**Finding a crystal with the wanted mean nearest-neighbour distance among crystals that contain lead**

Which of these 14 crystals that contain lead has a mean nearest-neighbour distance of 2.896 Å, within 0.040 Å? I calculated the mean nearest-neighbour distance with r2SCAN in VASP, one candidate at a time. For each candidate the mean atomic mass is already known and given here.

| candidate | mean atomic mass (u) |
|---|---|
| RuPbBi2O6 (Pmm2) | 82.2 |
| YPbPS (P4/mmm) | 89.8 |
| Pb2P2O7 (Fd-3m) | 53.5 |
| PtSnPb4C4 (P3m1) | 119.1 |
| Sr2MgPb2O7 (P-42_1m) | 60.5 |
| HfTiPb2O6 (Amm2) | 73.7 |
| InAgPb2 (P-6m2) | 159.3 |
| OsPbAsP (P3m1) | 125.8 |
| Cs2CdPbBr5Cl (Pmmm) | 102.0 |
| AuPdPb4 (I422) | 188.7 |
| PbTeO3 (P2_1/m) | 76.6 |
| VInPb2O6 (P4/mmm) | 67.6 |
| BaPbF6 (R-3m) | 57.3 |
| Si4Ge4SnPb3 (Cm) | 95.3 |

The choice follows a trend seen earlier among crystals that contain lead, where a higher mean atomic mass mostly goes with a larger mean nearest-neighbour distance.

I started with HfTiPb2O6, which gives 2.038 Å.

Below the target, so I went to a higher mean atomic mass. InAgPb2 (159.3 u) gives 2.921 Å.

That is close enough to 2.896 Å, so the search ends with this crystal.